**Searching crystals of space group Pm for a target effective hole mass**

We search 9 crystals of space group Pm for one with an effective hole mass of 1.18 mₑ, within 0.04 mₑ. Each candidate is calculated in turn with LDA in PySCF 2.15.1. The structures used here come from an earlier relaxation with rev-vdW-DF2.

The table below lists the band gap of each candidate, taken from earlier calculations.

| candidate | band gap (eV) |
|---|---|
| SnPbSeS | 0.51 |
| Sn2Pb2Se3S | 0.38 |
| Ge4Se3S | 0.69 |
| Mo4Te5Se3 | 0.61 |
| Ge2Sn2TeS3 | 0.38 |
| Ge7SnTeSe5S2 | 0.56 |
| Mo4Te3Se4S | 0.62 |
| Sn4TeSe2S | 0.42 |
| Ge7SnTe2Se5S | 0.46 |

Earlier work on crystals of space group Pm shows that their effective hole masses mostly grow with their band gaps, so the band gap of a candidate is a fair guide to its effective hole mass. The first candidate is Ge7SnTe2Se5S, and its effective hole mass comes out as 0.41 mₑ. We need a higher value, so we choose Mo4Te3Se4S with its larger band gap of 0.62 eV. It gives 1.20 mₑ. This crystal is the one we were looking for.